**Search over pressure for a given change in volume per atom in SnGeSiC (Pmm2)**

The aim is to find the pressure at which the change in volume per atom of SnGeSiC (Pmm2) comes to -8.18 %, within 0.50 %, using PET-MAD-S 1.6 calculations in UPET. Calculations can be carried out only at the following settings: 4, 8, 12 and 16 GPa.

The first run, at 4 GPa, gives -4.12 %. With the first run at the end of the available range and its result too high, all remaining candidates lie on one side. 12 GPa is tried next and gives -9.83 %. Using a straight line through the last two runs, the estimate is about 9.7 GPa. The nearest setting, 8 GPa, yields -7.23 %. None of the available settings gives a result within the tolerance. The target of -8.18 % falls between the results of the neighbouring settings 8 GPa and 12 GPa. 8 GPa is the closer of the two, with -7.23 %, and a straight line between both results meets the target at about 9.5 GPa.